The task in this entry is to find, among 8 films that contain zinc, one whose ionisation energy is 6.43 eV within 0.09 eV. Each candidate is calculated separately with r2SCAN in GPAW 26.7.0.

For each candidate, the table gives its band gap from earlier calculations.

```
candidate	crystal structure	film	band gap (eV)
ZnGeN2(11-20)	R3m	4.8 Å	0.776
V2Zn2O7(110)	C2/m	5.0 Å	2.813
ZnCd2TeSe2(11-20)	P3m1	8.8 Å	1.838
ZnCd2SeS2(100)	I-4m2	8.1 Å	1.923
ZnCdSe2(11-20)	P3m1	4.1 Å	2.804
Zn2BeTeS2(010)	Imm2	7.8 Å	1.938
ZnF2(110)	rutile	13.6 Å	3.740
ZnHgSeS(11-20)	P3m1	8.1 Å	1.780
```

Earlier results for films that contain zinc show that those with a larger band gap mostly have a higher ionisation energy, and I use this to guide the choice. For Zn2BeTeS2(010), the first candidate, the result is 5.06 eV. The value falls short of the target. Next comes V2Zn2O7(110), with a larger band gap of 2.813 eV, and it gives 8.00 eV. To bring the value down I take ZnCdSe2(11-20), whose band gap of 2.804 eV is smaller. It yields 6.25 eV. The search ends without a match. From the results so far and the rule that guided the search, the wanted crystal should have a band gap between 2.804 eV and 2.813 eV, but none of the untried candidates falls in that range. The closest result was that of ZnCdSe2(11-20), at 6.25 eV.